## Matching the minimum direct gap of AuBr (single layer) to a goal through the biaxial strain in its plane

We want to find the biaxial strain in its plane at which AuBr (single layer) has a minimum direct gap of 3.871 eV, give or take 0.008 eV. To find it, we run PBE0@PBE calculations in GPAW 26.7.0. Before these calculations, all structures were relaxed with PBE. The available settings are limited to -1, 0, +1 and +2 %.

We start at 0 % and get 3.815 eV. That is too low, and a single run doesn't tell us which way to go, so a second run is made at +1 %. It gives 3.869 eV. This is close enough to the target, and no further runs are needed.